The question is which of 11 crystals of space group P3m1 has a volume per atom of 26.8 Å³, within 0.5 Å³. The volume per atom is calculated with rev-vdW-DF2 in VASP, one candidate after the other. The table lists the mean atomic mass of each candidate. These values are already known.

```
candidate,mean atomic mass (u)
TiCuAg2,82
Mo4Se3S5,65
ZrTaTeSe3,106
Hf4Te4SeS3,117
GaB5PN5,19
W2Te2SeS,122
ReSnSe4,103
GeBi2Sb2S7,80
Nb2Mo2Te5Se3,104
Zr3Hf2Se3S7,73
HfSi5SnC5,41
```

For crystals of space group P3m1, earlier results link the two properties. Those with a higher mean atomic mass mostly have a larger volume per atom. The next candidate is chosen on this basis.

1. First candidate: GaB5PN5. Result: 9.3 Å³.
2. This falls short. The next candidate, Hf4Te4SeS3, has a higher mean atomic mass of 117 u. Its result is 26.7 Å³.

This is the crystal the search looked for.